## Choosing the strain along [001] under uniaxial stress to tune the band gap of ZrHfTi2O8 (C222)

Question: which strain along [001] under uniaxial stress gives ZrHfTi2O8 (C222) a band gap of 2.152 eV, to within 0.005 eV? Runs with Quantum ESPRESSO 7.5 at the PBEsol level settle it. Runs are available only at 0, +1.2, +2.4 and +3.6 %.

The run at 0 % comes first and gives 2.256 eV. Since the first run was already at an end of the range and came out too high, all remaining settings lie on one side. +2.4 % is next and gives 2.189 eV.

From a straight line through the last two runs, the estimate is +3.7 %. The run at +3.6 %, nearest to it, gives 2.150 eV. That matches 2.152 eV within tolerance, so the search stops here, after three runs.